For Li2CN2 (I4/mmm), the strain along [001] under uniaxial stress is varied until the calculated Poisson's ratio equals 0.340 within 0.002. All runs use PBEsol in Quantum ESPRESSO 7.5. Calculations are available only at the settings -1, 0, +1 and +2 %.

The initial run is made at 0 % and gives 0.365.

This is too high. A single run does not show which way the setting should move, so a second run is made at +2 %. It gives 0.341.

The result falls within the tolerance, which ends the search after two runs.